**Locating a target estimated Vickers hardness within crystals that contain aluminium**

The question is which of 13 crystals that contain aluminium has an estimated Vickers hardness equal to 4.84 GPa to within 0.40 GPa. Candidates are calculated one after another with PET-OMat-S, using UPET. Values of mean nearest-neighbour distance for all candidates are available from earlier calculations and are given in the table.

```
candidate      structure  mean nearest-neighbour distance (Å)
AlIn2AsP2           P3m1                                 2.52
Al3GaIn2P6            Cm                                 2.41
AlGa5N6               R3                                 1.94
AlGaIn2Sb3As        Pmm2                                 2.67
AlBAs2              P3m1                                 2.21
AlGa2In5As2N6       Imm2                                 2.11
AlIn2As2N           Imm2                                 2.35
AlIn4P2N3            R3m                                 2.21
AlIn4As4P           Imm2                                 2.57
AlGa2As3              Pm                                 2.49
Al2Ga2InN5           R3m                                 1.95
AlIn3SbAsP2         Pmm2                                 2.55
Al4In2As3P3           Cm                                 2.45
```

The choice is guided by earlier results for crystals that contain aluminium: in these, the estimated Vickers hardness is mostly lower where the mean nearest-neighbour distance is larger.

The search begins with AlGa2In5As2N6, which gives 6.97 GPa.

The value is too high. AlIn4P2N3, with its larger mean nearest-neighbour distance of 2.21 Å, is calculated next and yields 4.81 GPa.

The search is complete: the crystal sought has been identified after two runs.